### AlNi (CsCl type): solving for the pressure at a wanted volume per atom

Calculations with r2SCAN in VASP 6.6.1 were used to find the pressure at which the volume per atom of AlNi (CsCl type) is 11.71 Å³, within 0.01 Å³. Only 0, 1.5, 3 and 4.5 GPa can be run, and nothing in between.

At 1.5 GPa the result is 11.61 Å³. The last value is too low, and pressure lowers the volume per atom. The next setting is therefore 0 GPa, with a result of 11.71 Å³. That is within the tolerance of the target, so the search stops here after two runs.